Target band gap among crystals of space group I4_1/a that contain oxygen

The question is which of 8 crystals of space group I4_1/a that contain oxygen reaches a band gap of 2.5 eV, within 0.1 eV. I compute the candidates one by one with PBE in Quantum ESPRESSO 7.5.

Earlier calculations provide the formation energy for each candidate, as follows.

```
candidate,formation energy (eV/atom)
AgReO4,-1.28
ScNbO4,-3.04
YNbO4,-3.18
HfTaO4,-2.84
HfSiO4,-3.11
HfSnO4,-2.44
LaNbO4,-3.17
TaAlO4,-2.84
```

My choice was guided by earlier results for crystals of space group I4_1/a that contain oxygen. In these, a higher formation energy mostly comes with a smaller band gap.

The first candidate is HfSiO4, with a band gap of 4.9 eV. Too high, so next comes HfSnO4 with a higher formation energy of -2.44 eV/atom, giving 2.9 eV. To bring the value down, I pick AgReO4, with a higher formation energy (-1.28 eV/atom), and get 2.5 eV. With this result, the search is complete. This is the crystal I was after.